**Tuning the mean nearest-neighbour distance of Se (P3_121) by biaxial strain in the (0001) plane**

This search determines the biaxial strain in the (0001) plane that brings the mean nearest-neighbour distance of Se (P3_121) to 2.379 Å, within 0.001 Å. Calculations use r2SCAN+D3(BJ) and are performed in GPAW 26.7.0. Runs are available only at the following settings: 0, +1, +2 and +3 %.

First run: setting 0 %, result 2.385 Å. The initial run, at the outermost available setting, gave a value that is too high. One side of the range is left. +1 % is tried next and yields 2.382 Å.

The last two results, joined by a straight line, put the target near +2.0 %. The run is made at +2 %, the closest available setting, and gives 2.379 Å. The result agrees with the target of 2.379 Å within the tolerance. The search is complete after three runs.